At which share of In replaced by Ga does the lattice parameter c of InTe (I4/mcm) equal 7.026 Å, within 0.004 Å? PBEsol calculations in GPAW are used to answer this. Runs are available at 0, 25, 50, 75 and 100 % and at no intermediate or further settings.

The first calculation is done at 100 % and gives 6.599 Å. The first run used a setting at one end of the available range, and the result was too low. Only settings on one side are therefore left, and 50 % was run next. It gave 6.829 Å. From the last two runs, a linear estimate gives roughly 7 %. The next run is therefore at 0 %, the nearest possible setting, and gives 7.029 Å. Since this is close enough to 7.026 Å, the search is complete.